# Finding the biaxial strain in the (001) plane that gives Zr3HfO8 (P-42m) a target birefringence

This search looks for the biaxial strain in the (001) plane at which Zr3HfO8 (P-42m) reaches a birefringence of -0.1654, within 0.0030. I ran the calculations with PBEsol in VASP 6.6.1. The available settings are limited to -1, 0, +1 and +2 %, and I have no runs at any other value.

I started at 0 % and obtained -0.1198. The value is above the target. To find the direction, I tried −1 %, which gave -0.0962. From a straight line through the last two runs I expected the target near +1.9 %. The run at +2 %, the nearest setting, gave -0.1639. The result lies within the tolerance of the target, so no further runs are needed.

I summarize the runs in the table that follows, keeping the order in which they were run.

| strain (%) | birefringence, extraordinary less ordinary index |
|---|---|
| 0 | −0.1198 |
| −1 | −0.0962 |
| 2 | −0.1639 |